# The density of crystals that contain tantalum: picking a crystal that meets a target

Here is a search problem. Which of these 15 crystals that contain tantalum has a density of 6.6 g/cm³ to within 0.3 g/cm³? We answer it with VASP at the r2SCAN level, one candidate after another.

We already know the mean atomic mass of every candidate, as listed below.

```
candidate	mean atomic mass (u)
Mg4Ta2O9 (P-3c1)	40.2
TaNb2N3 (P2_1/m)	68.1
TiTa3C4 (Cmmm)	79.8
TaMo (CsCl type)	138.4
ZrHfTaNb2N5 (Imm2)	70.7
TaNb2Ru2W (P4mm)	125.5
TiTaN (P31m)	80.9
ZrHfTa3NbC6 (Cm)	81.5
LiTaO3 (cubic perovskite)	47.2
Rb3TaNb2O9 (Cm)	51.1
TaW2Mo (F-43m)	161.1
TaNb5N6 (P-6)	60.8
Ti3TaNbRu5 (Pm)	92.3
ScTaInAs (Pmmn)	103.9
TaPd5 (C2/m)	118.8
```

This trend holds for crystals that contain tantalum in earlier results: a higher mean atomic mass mostly comes with a higher density. It helps us decide which candidate to try.

Starting with TaNb5N6, we get 8.8 g/cm³. Too high a result points to a lower mean atomic mass, and Mg4Ta2O9, at 40.2 u, is calculated next, yielding 6.2 g/cm³. A straight line through the last two results puts the target at a mean atomic mass of about 43.4 u. Of the remaining candidates, LiTaO3 comes nearest (47.2 u), and it gives 6.4 g/cm³. This crystal fits the target, and the search is done.